# Crystals with the cubic Laves structure: looking for a given bulk modulus

Out of 10 crystals with the cubic Laves structure, we want one whose bulk modulus comes to 157.4 GPa, with a tolerance of 7.0 GPa. The bulk modulus is computed with PBEsol in Quantum ESPRESSO 7.5, one candidate after another.

Earlier calculations give the volume per atom for each of the candidates, as listed below.

| candidate | volume per atom (Å³) |
|---|---|
| BaPd2 | 20.70 |
| Cu2Au | 13.14 |
| YAl2 | 19.77 |
| CaPd2 | 18.36 |
| SrAl2 | 22.89 |
| HfMo2 | 17.51 |
| RbBi2 | 36.12 |
| LaMg2 | 27.28 |
| HfNi2 | 13.28 |
| CsSb2 | 33.41 |

The choice is guided by what earlier results show for crystals with the cubic Laves structure: where the volume per atom is larger, the bulk modulus is mostly lower. We start with HfMo2, which gives 211.8 GPa. That is too high, so we move to a crystal with a larger volume per atom: BaPd2, at 20.70 Å³. It gives 91.2 GPa. Fitting a straight line to the last two results gives a volume per atom of about 18.95 Å³. The best match left is CaPd2 (18.36 Å³), which comes out at 110.0 GPa. The search stops here with no hit. Judging from the results and the selection rule, the volume per atom of the wanted crystal should lie between 17.51 Å³ and 18.36 Å³, and no candidate left on the list has a volume per atom in that window. For reference, the nearest value came from CaPd2: 110.0 GPa.